Ti2NbN3 (Immm): the biaxial strain in the (010) plane required for a given mean nearest-neighbour distance

What biaxial strain in the (010) plane brings the mean nearest-neighbour distance of Ti2NbN3 (Immm) to 2.0830 Å, within 0.0030 Å? This was settled by calculations with PET-MAD-S 1.6, using UPET. Runs can only be carried out at the following settings: -3, -2, -1 and 0 %.

First, a run at 0 % was made, giving 2.1146 Å.
It is known that stretching a crystal usually moves its atoms apart. With the current value too high, the search was therefore moved to -2 %, where 2.0825 Å was found.
With this result the target of 2.0830 Å is reached within the tolerance, and the search was ended after two runs.